Using SevenNet-l3i5 as run in SevenNet 0.13.0, calculations are performed for K4CdP2 (R-3m) at several values of the strain along [11-20] under uniaxial stress until its uniaxial stress lies within 0.040 GPa of -0.307 GPa. It should be kept in mind that the runs are restricted to the settings -1.6, -0.8, +0.8 and +1.6 %.

The first calculation, at -0.8 %, gives -0.189 GPa. More stretching needs more tensile stress, as is known from physics. With the current value too high, this fixes the side on which the next setting lies, and -1.6 % was therefore run. Its result was -0.374 GPa. The target of -0.307 GPa lies between the results for -1.6 % and -0.8 %, which are neighbouring settings, yet neither result falls within the tolerance. The closest is -1.6 %, with -0.374 GPa. A straight line between the two results reaches the target at about -1.31 %.